We look among 14 crystals that contain aluminium for one with a minimum direct gap of 2.149 eV, within 0.200 eV. Each candidate is calculated separately with PBEsol in CP2K 2026.2. The table below lists the mean nearest-neighbour distance for each candidate, taken from earlier calculations.

```
candidate            structure  mean nearest-neighbour distance (Å)
Al4SbAs3                 P-43m                                 2.52
Al2GaInS6                P-3m1                                 2.40
Al2SbAs                  P-4m2                                 2.56
Al5GaAs6                  Pmm2                                 2.48
AlBiO3        cubic perovskite                                 2.05
Al2GaInSbAs3              Amm2                                 2.52
Al3SbAsP                  P3m1                                 2.47
LaLuAl2O6                 Imm2                                 1.98
ScAlN2                   P-3m1                                 2.13
AlP                       Pa-3                                 2.34
Al5GaSb6                  P3m1                                 2.69
Al2GaInP4                  R3m                                 2.39
LiAlF4                   P-43m                                 1.73
YSc2AlN4                  P2/m                                 2.22
```

For crystals that contain aluminium, earlier results suggest a simple rule: a larger mean nearest-neighbour distance usually means a smaller minimum direct gap. We let this rule steer the search.

The first candidate is Al2SbAs, and its minimum direct gap comes out as 0.679 eV. As the value falls short of the target, the next candidate is chosen with a smaller mean nearest-neighbour distance. This is AlP (2.34 Å), which yields 1.001 eV. With the value too low, the next choice is ScAlN2, which has a smaller mean nearest-neighbour distance of 2.13 Å and gives 1.306 eV. The result is below target, so LaLuAl2O6, with a smaller mean nearest-neighbour distance of 1.98 Å, is next. It gives 4.372 eV. From the last two results, a linear estimate gives a mean nearest-neighbour distance of about 2.09 Å. Among the crystals not yet calculated, AlBiO3 is closest with 2.05 Å. Its result is 1.748 eV. The search ends here without a match. From the results so far and the rule we used to guide the search, the crystal we want should have a mean nearest-neighbour distance between 1.98 Å and 2.05 Å, but none of the untried candidates falls in that range. The closest result was that of AlBiO3, at 1.748 eV.